## Formation energy as a selection criterion within crystals that contain germanium

We searched 12 crystals that contain germanium for one with a formation energy of -0.4860 eV/atom, to within 0.1000 eV/atom. Candidates were calculated one after the other with PBEsol in VASP.

The following table lists the volume per atom of each candidate, taken from earlier calculations.

| candidate | structure | volume per atom (Å³) |
|---|---|---|
| Al3Ge2 | P4/mbm | 17.679 |
| Ta3GeN | Cmcm | 14.115 |
| TaGaGeC | R3m | 16.089 |
| Si3Ge4Pb | P3m1 | 23.398 |
| NiRuGe2 | Pmc2_1 | 13.813 |
| Mg4ZrGeO8 | I-4 | 12.952 |
| ZrHfGeSnO8 | I-4 | 10.830 |
| Pd2PtRuGe4 | Pm | 15.613 |
| Ge5Te2Se2S | Cm | 23.124 |
| Mg2GeO4 | spinel | 10.066 |
| ZrSi6Ge2C5 | R3m | 13.564 |
| NiRuSiGe | Pmn2_1 | 13.261 |

In earlier results for crystals that contain germanium, the volume per atom and the formation energy mostly rise together, so that a larger volume per atom goes with a higher formation energy. We use this to pick candidates.

The first candidate is Mg2GeO4, whose formation energy comes out as -2.4519 eV/atom.

The result falls short of the target, which points to a crystal with a larger volume per atom. For Al3Ge2, with 17.679 Å³, the value is 0.1397 eV/atom.

Fitting a straight line to the last two results gives a volume per atom of about 15.841 Å³ for the target. The next candidate is Pd2PtRuGe4 (15.613 Å³), the nearest one remaining, which gives -0.4603 eV/atom.

The search is complete: this is the crystal being looked for.